Among 12 crystals of space group P2/m, we looked for one with a density of 6.30 g/cm³, allowing 0.20 g/cm³, and evaluated the candidates one by one with r2SCAN in the unnamed plane-wave code.

The mean atomic mass, already known for every candidate, is listed below.

```
candidate    mean atomic mass (u)
Ge3Sn                          84
HfTiMo2N4                      59
In4Cu7Au                       92
BaSrCd4Sb4                    116
TaWMo2                        139
Mg2AlIn                        48
ZrNbMo2N4                      54
Sc4Al3InN8                     30
Ni2CuAgSn4                     95
CoNiIrRuSi8                    53
NbMo5                          95
Cr2WMoN4                       55
```

In earlier results for crystals of space group P2/m, the density was mostly higher where the mean atomic mass was higher. The search uses this as a guide. A first calculation for NbMo5 yields a density of 9.92 g/cm³. Since the result is too high, we chose ZrNbMo2N4, whose mean atomic mass is lower at 54 u, and obtained 8.37 g/cm³. Too high, so a lower mean atomic mass was needed next. Sc4Al3InN8, with a mean atomic mass of 30 u, yields 4.82 g/cm³. The last two results, taken on a straight line, call for a mean atomic mass near 40 u, and the best match remaining, Mg2AlIn with 48 u, gives 3.71 g/cm³. Against the rule of thumb, Mg2AlIn took the value further from the target, which shows that the mean atomic mass alone does not decide the outcome. The search went on. Since the result is too low, we chose CoNiIrRuSi8, whose mean atomic mass is higher at 53 u, and obtained 6.37 g/cm³. This is within the tolerance, so the crystal sought has been found after five runs.